ZnTe (wurtzite): thickness of a film with (10-10) faces required for a given ionisation energy

The thickness of a film with (10-10) faces is sought at which ZnTe (wurtzite) has an ionisation energy of 5.371 eV (tolerance 0.010 eV). Runs are done with PBEsol in Quantum ESPRESSO. Runs can only be made at the following settings: 3.7, 7.4, 11.1 and 14.8 Å.

A first run at 7.4 Å gives a value of 5.202 eV. Below target. A run at 3.7 Å is added to determine the direction and returns 5.376 eV. The search ends here, since the result is close enough to the target. Total: two runs.